Which of 11 crystals of space group R-3c that contain oxygen has a formation energy of −3.1411 eV/atom, within 0.0900 eV/atom? To find out, the formation energy was calculated for one candidate after another with SevenNet-l3i5+D3(BJ) in SevenNet 0.13.0.

Earlier calculations give the mean nearest-neighbour distance for every candidate, as shown in the following table.

| candidate | mean nearest-neighbour distance (Å) |
|---|---|
| LuYO3 | 2.175 |
| ZnCO3 | 1.463 |
| LiNO3 | 1.442 |
| LiBiO3 | 1.947 |
| CdGeO3 | 1.987 |
| LaLuO3 | 2.212 |
| In2O3 | 2.144 |
| LiAsO3 | 1.759 |
| LiPO3 | 1.619 |
| LaAlO3 | 2.023 |
| CdCO3 | 1.502 |

Earlier results for crystals of space group R-3c that contain oxygen show that those with a larger mean nearest-neighbour distance mostly have a lower formation energy, and this was used to guide the choice of candidates. The search started with CdCO3, giving a formation energy of −1.3936 eV/atom. As this is too high, a crystal with a larger mean nearest-neighbour distance was needed, and CdGeO3, at 1.987 Å, gives −1.4222 eV/atom. The value is above the target, so the next candidate has a larger mean nearest-neighbour distance. This is LaLuO3 (2.212 Å), which gives −3.6269 eV/atom. A linear estimate based on the last two results suggests a mean nearest-neighbour distance of about 2.162 Å. Of the remaining crystals, LuYO3 (2.175 Å) lies nearest to this, and its result is −3.5497 eV/atom. The result falls short of the target, so LaAlO3 was chosen for its smaller mean nearest-neighbour distance (2.023 Å). It gives −3.4340 eV/atom. The search therefore ended without a match. On the basis of the results so far and the rule guiding the search, the crystal being sought should have a mean nearest-neighbour distance between 1.987 Å and 2.023 Å, yet none of the untried candidates falls within that range. The closest result was that of LaAlO3, at −3.4340 eV/atom.